At which biaxial strain in the (110) plane does the minimum direct gap of GaP (zinc blende) reach 1.39 eV, within 0.03 eV? PBEsol calculations in VASP answer this. The available settings are -2, -1, 0, +1 and +2 %, and no others.

A first calculation at -1 % yields 1.88 eV. Since one run cannot tell which way lowers the value, the next run is at 0 %, giving 1.82 eV.

The step was in the right direction but fell short. Continuing to +1 % gives 1.62 eV. A straight line through the last two runs reaches the target near +2.2 %. The nearest available setting is +2 %, which gives 1.40 eV. The result is close enough to 1.39 eV, and the search ends here.